Calculations with r2SCAN in VASP 6.6.1 show at which biaxial strain in the (001) plane the minimum direct gap of In6Se7 (P2_1/m) comes to 0.23 eV, within 0.01 eV. Only the settings 0, +0.8, +1.6 and +2.4 % are available for runs.

First, a run at +1.6 %. It gives 0.29 eV. This lies above the target. To learn which way to go, a second run follows at +2.4 %. It yields 0.34 eV. By a linear estimate from the last two runs, the target lies near +0.64 %. The closest setting is +0.8 %. Its result is 0.23 eV. This is within the tolerance, and the search ends.